The aim was to find, among 14 crystals that contain nitrogen, a crystal whose Young's modulus equals 144.1 GPa to within 10.0 GPa. Each candidate was calculated in turn using PET-OMat-S in UPET.

Values of volume per atom for each candidate, taken from earlier calculations, are listed below.

<table>
<tr><th>candidate</th><th>structure</th><th>volume per atom (Å³)</th></tr>
<tr><td>AlIn2N3</td><td>Cm</td><td>14.05</td></tr>
<tr><td>TaVN</td><td>P3m1</td><td>12.17</td></tr>
<tr><td>Mg3SiGe2N6</td><td>P31c</td><td>11.91</td></tr>
<tr><td>Ta5VC2N4</td><td>Cm</td><td>11.45</td></tr>
<tr><td>In4Sb2PN</td><td>Pmm2</td><td>27.77</td></tr>
<tr><td>ZrWN</td><td>P3m1</td><td>14.04</td></tr>
<tr><td>WPN</td><td>P3m1</td><td>12.50</td></tr>
<tr><td>Ga6As4PN</td><td>Pmm2</td><td>20.90</td></tr>
<tr><td>LaVN2</td><td>P4/mmm</td><td>14.23</td></tr>
<tr><td>Sc3Al3Ga2In3BN12</td><td>P3</td><td>12.56</td></tr>
<tr><td>Al5GaN6</td><td>P31m</td><td>10.81</td></tr>
<tr><td>ScIn5N6</td><td>P-4m2</td><td>15.85</td></tr>
<tr><td>Sr6SbPN2</td><td>P4/mmm</td><td>27.36</td></tr>
<tr><td>Sc3Al3In2N8</td><td>C2/m</td><td>10.86</td></tr>
</table>

Among crystals that contain nitrogen, earlier results show that a larger volume per atom generally goes with a lower Young's modulus. This trend guided the choice of candidates. The first candidate, Ta5VC2N4, gave a Young's modulus of 422.1 GPa. To lower the value, a candidate with a larger volume per atom was selected. Sr6SbPN2, with 27.36 Å³, gave 90.3 GPa. To raise the value, a candidate with a smaller volume per atom was selected. Ga6As4PN, with 20.90 Å³, gave 106.7 GPa. The result lies below the target. The next candidate, ScIn5N6, has a smaller volume per atom (15.85 Å³) and gave 137.1 GPa. This crystal thus satisfies the target of 144.1 GPa and concludes the search.